### Finding a crystal with a given volume per atom among crystals of three elements

Goal: one of 11 crystals of three elements with a volume per atom of 34.384 Å³, within 0.700 Å³. Candidates are calculated singly with MACE-MPA-0+D3(BJ) in MACE. The mean atomic mass of all candidates is known beforehand. It is given in the following table.

| candidate | structure | mean atomic mass (u) |
|---|---|---|
| CaSn3Se4 | Pm-3m | 89.0 |
| In8P7N | P3m1 | 71.8 |
| HfSiO4 | I4_1/a | 45.1 |
| NaTlO2 | R-3m | 64.8 |
| GaAl3As4 | Cc | 56.3 |
| GaIn3As4 | Amm2 | 89.2 |
| TiGeO4 | P2_1/c | 30.7 |
| NbSbO4 | Pmn2_1 | 46.4 |
| LaAlTe3 | P3m1 | 109.7 |
| LiInO2 | P4_12_12 | 38.4 |
| MgZn5O6 | P31m | 37.3 |

For crystals of three elements, earlier results link a higher mean atomic mass to a larger volume per atom in most cases. I pick candidates with this in mind.

For In8P7N, the first candidate, the volume per atom comes out as 24.149 Å³. The result is below the target. Next is LaAlTe3, with a higher mean atomic mass of 109.7 u, which gives 34.663 Å³. With this crystal the search is complete after two runs.